The task is to find the pressure that brings the density of AlCu2Ag (R-3m) to 7.943 g/cm³, within 0.040 g/cm³. Each run is a PBE calculation in VASP. Only the settings 0, 4, 8 and 16 GPa are open to us.

The first run, at 0 GPa, gives 7.703 g/cm³. So far the value is too low. We know that pressure raises the density. The search therefore moves to 8 GPa. The result is 8.170 g/cm³. The last two runs define a straight line. That line hits the target at roughly 4.1 GPa. The run at 4 GPa, the nearest setting, gives 7.950 g/cm³. The result is close enough to 7.943 g/cm³. The search is complete after three runs.